Runs with SevenNet-l3i5+D3(BJ) in SevenNet are used to find the biaxial strain in the (10-10) plane that brings the density of AlInO3 (R32) to 5.82 g/cm³, within 0.01 g/cm³. The choice is limited to -2, -1, 0, +1 and +2 %, since runs are possible only there.

A first run at 0 % yields 5.89 g/cm³. The value so far is too high. Since stretching a crystal usually lowers its density, the next setting is +2 %, which gives 5.75 g/cm³. Through the last two results, a straight line meets the target at about +1.0 %, so the next run is at +1 %. It gives 5.82 g/cm³. The search therefore ends, since the result is within the tolerance.